To find the biaxial strain in the (001) plane at which LaH2 (fluorite) attains a c-axis product of resistivity and mean free path of 16.58 ×10⁻¹⁶ Ω m², within 0.04 ×10⁻¹⁶ Ω m², we performed a series of PBEsol calculations with VASP 6.6.1. Since runs are possible only at -1, -0.5, +0.5 and +1 %, the answer is restricted to these values.

An initial calculation at +1 % yields 16.40 ×10⁻¹⁶ Ω m². The opening run used an extreme setting and fell short of the target. This left settings on only one side to test, so +0.5 % was tried next and yielded 16.56 ×10⁻¹⁶ Ω m². This is close enough to the target of 16.58 ×10⁻¹⁶ Ω m² to fall within the tolerance, which ended the search.